Among 9 crystals of space group C2/m that contain selenium, the aim was to find one with a density of 6.08 g/cm³, within 0.07 g/cm³. Each candidate was calculated separately with PET-OMat-S in UPET.

The following table lists the candidates with their mean atomic mass, which did not need to be calculated.

| candidate | mean atomic mass (u) |
|---|---|
| Pb6Te3Se2S | 151 |
| Pb6SeS5 | 124 |
| Ge6Te3Se2S | 84 |
| TiNb2VSe8 | 76 |
| V3MoSe8 | 73 |
| Sn6Te3Se2S | 107 |
| Sn2TeSe | 111 |
| Ge5TeSe4 | 81 |
| Ge3Se2S | 68 |

For crystals of space group C2/m that contain selenium, earlier results had shown that a higher mean atomic mass mostly went with a higher density. The next candidate was chosen with this in mind.

For the first candidate, Pb6Te3Se2S, the density was 7.82 g/cm³.

Because the result was too high, the search turned to a lower mean atomic mass. Ge6Te3Se2S, with a mean atomic mass of 84 u, gave 5.70 g/cm³.

Because the result was too low, the search turned to a higher mean atomic mass. Sn6Te3Se2S, with a mean atomic mass of 107 u, gave 5.99 g/cm³.

A linear estimate based on the last two results gave a mean atomic mass of about 114 u. The closest remaining candidate, Sn2TeSe at 111 u, gave 6.10 g/cm³.

Since this was close enough to 6.08 g/cm³, this crystal was the one looked for and the search ended after four runs.